Biaxial strain in the (001) plane needed to reach a target minimum direct gap in NaLuO2 (I4_1/amd)

At which biaxial strain in the (001) plane does the minimum direct gap of NaLuO2 (I4_1/amd) reach 4.06 eV, within 0.01 eV? This is answered here by calculations with PBE in VASP. For this question, results exist at 0, +0.75, +1.5 and +2.25 % only.

The search starts at 0 %, and the value there is 4.24 eV. The search began at one boundary of the settings, where the value proved too high. Moving to the only side left, it tries +0.75 % and finds 4.20 eV. The direction was right but the step too short. A run further on, at +1.5 %, gives 4.13 eV. From the last two runs, a linear estimate places the target at roughly +2.25 %. The next run is at +2.25 %, the closest available setting, and yields 4.06 eV. This is close enough to 4.06 eV to stop, after four runs in total.

The table below lists every run described above, in the order in which it was carried out.

| strain (%) | minimum direct gap (eV) |
|---|---|
| 0 | 4.24 |
| 0.75 | 4.20 |
| 1.5 | 4.13 |
| 2.25 | 4.06 |